Which of 12 crystals that contain hafnium has a shear modulus of 28.4 GPa, within 3.0 GPa? The shear modulus is calculated for one candidate at a time with SevenNet-0 in SevenNet.

Earlier calculations provide the formation energy for all candidates, shown in the table.

```
candidate          structure  formation energy (eV/atom)
Hf2MoCN2               P-3m1                      −1.034
ZrHfN2                  C2/m                      −1.721
HfTiTaNbN4              P2/m                      −1.397
HfGe               rock salt                      −0.594
KYHf2O6               P4/mmm                      −3.227
ZrHf3Al12               Amm2                      −0.432
Zr2HfN3                 P2/m                      −1.738
Zr4Hf2CN5               P3m1                      −1.622
SrHfO3      cubic perovskite                      −3.399
HfRu               CsCl type                      −0.786
Zr5HfAgAu2              Fmm2                      −0.322
Hf3NbO8                 Pmm2                      −3.211
```

Among crystals that contain hafnium, a higher formation energy has mostly gone with a lower shear modulus in earlier results, and the search uses this as a guide.

The calculation for Hf3NbO8, the first candidate, gives 44.4 GPa. Too high, so Zr2HfN3 is tried next, with a higher formation energy of −1.738 eV/atom. Its result is 98.4 GPa. Contrary to the rule of thumb, Zr2HfN3 took the value further from the target. The formation energy is evidently not the only factor, and the search goes on. To bring the value down, a crystal with a higher formation energy is chosen: ZrHf3Al12, at −0.432 eV/atom. It gives 28.8 GPa. This crystal is the one that was looked for, so the search ends after three runs.